The question addressed here is at which biaxial strain in the plane normal to [111] the shortest interatomic distance of GaP (zinc blende) equals 2.336 Å to within 0.002 Å. Calculations with r2SCAN in the unnamed plane-wave code are used to answer it. The available runs are restricted to the settings -2.5, -2.08, -1.67, -1.25, -0.83, -0.42 and 0 %.

A first calculation at −2.5 % gives 2.323 Å. As the current value is too low and stretching a crystal usually moves its atoms apart, the search moves to −1.25 %. The result there is 2.341 Å. A straight line through the last two runs reaches the target at about −1.60 %. The nearest available setting is −1.67 %, which gives 2.335 Å. The value is within the tolerance of the target, so the search stops here, after three runs in total.

For reference, the complete sequence of runs is tabulated below.

```
strain (%)  shortest distance (Å)
−2.5                        2.323
−1.25                       2.341
−1.67                       2.335
```